Calculations with r2SCAN0 in the unnamed code are used to determine the thickness of a film with (11-20) faces at which the ionisation energy of GaInAs2 (P3m1) comes to 5.89 eV, within a tolerance of 0.02 eV. It should be kept in mind that the geometries come from a prior relaxation with r2SCAN. A run is possible at each of 4.1, 6.2, 8.3 and 10.4 Å, and these are the only settings we can use.

Starting at 8.3 Å, we obtain 6.04 eV. Because the value exceeds the target and one point alone does not reveal the trend, we add a run at 4.1 Å, which yields 6.37 eV. The direction proved wrong, so we go to the other side, to 10.4 Å, where the result is 5.90 eV. The target is met at 10.4 Å, where the result is 5.90 eV. This took three runs.